For HfPdSi (Pnma), which pressure gives a mean nearest-neighbour distance of 2.485 Å, within 0.003 Å? I find out by running PET-MAD-S 1.6+D3(BJ) calculations in UPET. You can choose among 0, 5, 10 and 15 GPa, since these are the settings at which runs can be done.

At 0 GPa, the first result is 2.547 Å. With the value too high, I look at what we know: pressure usually brings the atoms closer together. This points me to 10 GPa, and that run gives 2.503 Å. A straight line through the last two runs reaches the target at about 14.1 GPa. The nearest setting available is 15 GPa, and it gives 2.484 Å. That is close enough to 2.485 Å, and the search ends.